### Locating a target maximum zone-centre phonon frequency without LO shift within a set of crystals of four elements

Among 10 crystals of four elements, we searched for one with a maximum zone-centre phonon frequency without LO shift of 259.9 cm⁻¹, within 20.0 cm⁻¹, calculating one candidate at a time with VASP 6.6.1 at the PBEsol level.

For each candidate, the table below gives the mean nearest-neighbour distance obtained in earlier calculations.

| candidate | mean nearest-neighbour distance (Å) |
|---|---|
| Sc2AlGaN4 (P3m1) | 1.962 |
| TaMo2CN2 (P3m1) | 2.172 |
| InCd2AgSe4 (I-42m) | 2.613 |
| BaHgCl2F2 (R-3m) | 2.397 |
| AlGa4As4P (I-4m2) | 2.428 |
| Na2TlAgO2 (I4mm) | 2.151 |
| GeSb2Te2Se2 (R-3m) | 2.875 |
| Zr3Al3Cu2Rh (P-62m) | 2.590 |
| GaIn2Bi2P (I-4m2) | 2.669 |
| MgCd4Se4S (Imm2) | 2.584 |

Since earlier results for crystals of four elements show that a larger mean nearest-neighbour distance mostly goes with a lower maximum zone-centre phonon frequency without LO shift, the candidates are chosen with this in mind.

A first calculation for Sc2AlGaN4 gives 739.3 cm⁻¹. As the result is too high, GaIn2Bi2P was taken next because of its larger mean nearest-neighbour distance, 2.669 Å, and it gives 266.1 cm⁻¹. This matches the target of 259.9 cm⁻¹ within the tolerance, so this crystal is the one in question.